**Searching single layers for a target electron affinity**

Which of 11 single layers has an electron affinity of 4.3 eV, within 0.2 eV? The electron affinity is calculated for one candidate at a time with PBE+D3 in CP2K 2026.2.

The table lists the band gap of every candidate, taken from earlier calculations.

| candidate | band gap (eV) |
|---|---|
| BaSnF4 | 4.33 |
| GaP | 1.11 |
| Al3BN4 | 3.27 |
| SnS2 | 1.50 |
| GeSe2 | 0.00 |
| MgZnCl4 | 4.52 |
| AlHO2 | 4.64 |
| Al2SeS | 2.02 |
| AlB3N4 | 4.51 |
| BiSbSe3 | 0.66 |
| CdCl2 | 3.96 |

For single layers, previous calculations show a trend: as the band gap rises, the electron affinity mostly falls. A larger band gap therefore suggests a smaller electron affinity.

The first candidate is Al3BN4, with an electron affinity of 2.0 eV. Since the value falls short of the target, BiSbSe3 follows, with a smaller band gap of 0.66 eV. It yields 5.0 eV. A straight line through the last two results puts the target at a band gap of about 1.27 eV. Of the remaining candidates, GaP comes nearest, with 1.11 eV, and it gives 4.3 eV. That settles the search: this crystal is the one wanted.